### Finding the pressure that gives In3Cu5O4 (Pm) a chosen lattice parameter c

At which pressure does the lattice parameter c of In3Cu5O4 (Pm) come to 5.5662 Å, within 0.0100 Å? This is answered with calculations using PBEsol in VASP. The choice is limited to 0, 2, 4, 6 and 8 GPa, because runs were possible only at these settings.

At 0 GPa, the first calculation gives 5.6892 Å. Up to this point the value was too high. It is known that pressure usually shortens the lattice parameters, so the search moved to 2 GPa and obtained 5.6157 Å. From a straight line through the last two runs, the target should be reached near 3.3 GPa. The run at 4 GPa, the nearest available setting, gives 5.5649 Å. The result lies close enough to 5.5662 Å to count as a match, and the search stopped here.